Locating the biaxial strain in the (001) plane that yields a desired band gap for SiPb2Se4 (P2_1/c)

This section locates the biaxial strain in the (001) plane at which the calculated band gap of SiPb2Se4 (P2_1/c) equals 1.38 eV, within 0.01 eV. All runs use PBEsol in VASP. Only the settings -1.5, -0.75, 0, +0.75 and +1.5 % are admissible for the calculations.

The first run, at 0 %, gives 1.46 eV. Too high, but a single point leaves the direction open, so a second run follows at +0.75 %. It yields 1.50 eV. The last two results, joined by a straight line, meet the target at roughly -1.50 %. At -1.5 %, the nearest setting, the calculation yields 1.31 eV. A linear estimate from the last two points places the target near -0.67 %. We run the closest setting, -0.75 %, and obtain 1.38 eV. No further adjustment is required, as this result meets the tolerance.